Calculations with rVV10 in VASP determine at which strain along [001] under uniaxial stress the density of IrWO5 (I4mm) reaches 6.045 g/cm³, to within 0.006 g/cm³. Calculations are available only at 0, +0.8, +1.6 and +2.4 %.

Run one, at +2.4 %: 6.013 g/cm³.

It is known that stretching a crystal usually lowers its density. The value so far is too low, so the search continues with +1.6 %, which yields 6.049 g/cm³.

This matches the target within the tolerance. The search ends here, after two runs.

Interpolating between the runs places exactly 6.045 g/cm³ at about +1.689 %.